### Selecting from crystals of space group Pm by minimum direct gap

We search 12 crystals of space group Pm for one with a minimum direct gap of 2.5 eV (to within 0.1 eV), calculating candidates one by one with r2SCAN in GPAW. Structural relaxation was done separately, with PBE.

We list the known mean atomic mass for each candidate here.

| candidate | mean atomic mass (u) |
|---|---|
| Al3BP2N2 | 22.7 |
| AlGaSb2N4 | 49.5 |
| Mg3CdHg2Te6 | 112.7 |
| Ga10SbAsP8 | 57.1 |
| Ga4Sb2AsP | 78.5 |
| GaIn3N4 | 58.8 |
| Al2GaBN4 | 23.8 |
| Al3InP2N2 | 35.7 |
| Si2Ge3SnN8 | 36.1 |
| Al2GaBAs4 | 54.3 |
| Al10SbAsP8 | 35.7 |
| Y3AlGa3InN8 | 45.6 |

We are guided by a trend from earlier results for crystals of space group Pm: a higher mean atomic mass mostly comes with a smaller minimum direct gap. We start with Mg3CdHg2Te6, which gives 0.9 eV. The value is too low, and GaIn3N4, having a lower mean atomic mass of 58.8 u, is therefore examined. It gives 0.2 eV. The result for GaIn3N4 moved away from the target, against the rule of thumb, so the mean atomic mass is not all that counts. We continue the search. Since the value falls short, we try Al2GaBN4, whose mean atomic mass is lower at 23.8 u. It gives 4.1 eV. Fitting a straight line to the last two results gives a mean atomic mass near 38.2 u. Running Si2Ge3SnN8, at 36.1 u, yields 2.5 eV. This crystal fits the search, and no further candidates need to be checked.